**Searching among crystals of space group P-3m1 for a set value of Fermi velocity**

The question is which of 9 crystals of space group P-3m1 has a Fermi velocity of 3.63 ×10⁵ m/s, within 0.10 ×10⁵ m/s. The Fermi velocity is calculated one candidate at a time with revTPSS in VASP.

Earlier calculations provide one volume per atom per candidate. The table lists these values.

```
candidate  volume per atom (Å³)
LiTiS2                     15.6
LiTiSe2                    18.0
HfTaC2                     12.3
TaNbC2                     11.7
LiTiTe2                    22.9
AlMoN2                      9.2
TaMoC2                     11.0
NbMoN2                     10.5
VMoN2                       9.3
```

Within crystals of space group P-3m1, the volumes per atom and Fermi velocities from earlier results mostly move in opposite directions. A larger volume per atom thus points to a lower Fermi velocity. This guides which candidate is tried next. Candidate one is NbMoN2. Its calculated Fermi velocity is 5.92 ×10⁵ m/s. This is too high. A crystal with a larger volume per atom is next: LiTiSe2, with 18.0 Å³. It gives 3.42 ×10⁵ m/s. The target is higher than this result. A candidate with a smaller volume per atom is therefore chosen. LiTiS2, at 15.6 Å³, gives 3.82 ×10⁵ m/s. The search ends here without a match. The results so far and the search rule place the wanted crystal at a volume per atom between 15.6 Å³ and 18.0 Å³. None of the untried candidates has a volume per atom in that range. The closest result was that of LiTiS2, at 3.82 ×10⁵ m/s.